To find the share of Pb replaced by P that brings the mean nearest-neighbour distance of KPb2 (cubic Laves) to 2.992 Å (within 0.030 Å), a series of r2SCAN calculations was run in VASP. Only the following settings can be checked: 0, 25, 50, 75 and 100 %.

A first calculation at 25 % returns 3.343 Å.

That is too high, and one run does not show which way to go. A second run at 75 % gives 3.081 Å.

From the last two points, a linear estimate places the target at about 92 %. The run at 100 %, the closest setting, returns 2.934 Å.

Since the results for 75 % and 100 % enclose the target of 2.992 Å and both lie outside the tolerance, no available setting works. Of the two, 100 % is closer, giving 2.934 Å. A straight line between them meets the target near 90 %.